Here's a search for the biaxial strain in the (001) plane at which AlCuBrN (I2_12_12_1) has a mean nearest-neighbour distance of 2.023 Å (tolerance 0.001 Å). All runs are PBEsol, done in VASP 6.6.1. Keep in mind that runs are only possible at -1.6, -0.8, 0, +0.8 and +1.6 %, so the answer has to be one of those settings.

The first run, at -0.8 %, gives 2.011 Å. As the value is too low and stretching a crystal usually moves its atoms apart, the search shifts to 0 %. That run gave 2.017 Å. From the last two runs, a linear estimate gives about +0.80 %. The next run is at +0.8 %, the closest setting available, and it gives 2.023 Å. That's within the tolerance, so the search is done.

All of the runs mentioned so far are collected here, oldest first:

```
strain (%)  mean nearest-neighbour distance (Å)
-0.8                                      2.011
0                                         2.017
0.8                                       2.023
```